This section describes a search for the share of Ge replaced by Si at which the calculated density of Ge (diamond) equals 3.4 g/cm³ within 0.1 g/cm³. All runs used PBE as implemented in GPAW. Runs are available at 0, 37.5, 62.5, 87.5 and 100 % and at no other settings.

A calculation at 87.5 % gives a value of 2.7 g/cm³. This is too low, and since a single run does not indicate which direction to take, a second run was performed at 62.5 %. It gives 3.4 g/cm³. This lies within the tolerance, and the search ends here.